**Finding a wanted band gap among crystals of space group R3**

Among 12 crystals of space group R3, I searched for one with a band gap of 2.51 eV, within 0.10 eV. The calculations used PW91 in GPAW 26.7.0, one candidate per run. The geometries come from an earlier relaxation with PBE. That is not the method behind the values here. Below is the mean atomic mass of each candidate, known before the search.

```
candidate  mean atomic mass (u)
V3GaO6                     31.9
AlIn3O6                    46.7
Sc3GaO6                    30.1
Fe2RuBiO6                  51.8
Hf3Ge3N8                   61.8
LiNb2AgO6                  39.7
TiGa3O6                    35.3
Ga3InO6                    42.0
Li2TaVO6                   34.2
NaLiNb2O6                  31.2
Li2TaSbO6                  41.3
Al2GaInO6                  33.5
```

The choice was guided by earlier results for crystals of space group R3. In those, a higher mean atomic mass mostly came with a smaller band gap.

I started with Sc3GaO6, which gives 4.22 eV. That is too high. So the next candidate has a higher mean atomic mass: Ga3InO6, at 42.0 u. It gives 1.87 eV. From the last two runs, a linear estimate gives a mean atomic mass of roughly 38.8 u. LiNb2AgO6 has 39.7 u, the nearest of those left. The result is 2.49 eV. That settles it, after three runs in total.